Finding a crystal of a chosen in-plane Young's modulus among single layers

A search is made among 10 single layers for an in-plane Young's modulus of 163.83 N/m, within 5.00 N/m. One candidate at a time is calculated, with PBEsol in GPAW 26.7.0.

Known mean nearest-neighbour distance of the candidates, from previous calculations:

| candidate | mean nearest-neighbour distance (Å) |
|---|---|
| IrO2 | 2.0028 |
| HfS3 | 2.3364 |
| Cs2Se | 3.4702 |
| B3P2N | 1.5918 |
| WO2 | 2.0347 |
| BiSbTeSe2 | 2.8825 |
| NbSbC2 | 2.0832 |
| Ga6Te5Se | 2.5354 |
| FeS | 2.1561 |
| ZnCdCl4 | 2.4847 |

Previous results for single layers indicate that a larger mean nearest-neighbour distance mostly comes with a lower in-plane Young's modulus. Candidates were chosen with this in mind. For BiSbTeSe2, taken first, the in-plane Young's modulus is 58.05 N/m. Since the last value falls short of the target, a candidate with a smaller mean nearest-neighbour distance is chosen. NbSbC2 (2.0832 Å) gives 132.38 N/m. A straight line through the last two points meets the target at a mean nearest-neighbour distance of about 1.7450 Å. B3P2N is taken as nearest, at 1.5918 Å, and gives 163.25 N/m. With this, a crystal matching the target of 163.83 N/m is identified. The search ends here.